Identifying a crystal with a given Young's modulus among crystals of space group P-43m

Among 10 crystals of space group P-43m, we look for a Young's modulus of 204.23 GPa, allowing a tolerance of 5.00 GPa. The Young's modulus is computed with PBEsol in the unnamed plane-wave code, one candidate at a time. The volume per atom of each candidate is known from earlier calculations and is listed in the following table.

<table>
<tr><th>candidate</th><th>volume per atom (Å³)</th></tr>
<tr><td>Zn3CdTe4</td><td>29.395</td></tr>
<tr><td>Al4AsP3</td><td>21.026</td></tr>
<tr><td>YSc3Pt4Bi4</td><td>22.887</td></tr>
<tr><td>Cd3HgTe4</td><td>34.233</td></tr>
<tr><td>LuY3Ni4Sb4</td><td>20.325</td></tr>
<tr><td>Ti4Pt4SiGe3</td><td>17.113</td></tr>
<tr><td>In7Au4Sb</td><td>23.680</td></tr>
<tr><td>In3BN4</td><td>12.392</td></tr>
<tr><td>Ti4NiPt3Ge4</td><td>16.633</td></tr>
<tr><td>Zn3CdS4</td><td>20.491</td></tr>
</table>

Earlier results for crystals of space group P-43m show that those with a larger volume per atom mostly have a lower Young's modulus. This tendency guides the choice among the candidates. A first calculation for Ti4NiPt3Ge4 yields 183.64 GPa. This is too low, so a crystal with a smaller volume per atom comes next: In3BN4, whose volume per atom is 12.392 Å³. It gives 207.57 GPa. The search thus ends with this crystal, which meets the target within the tolerance.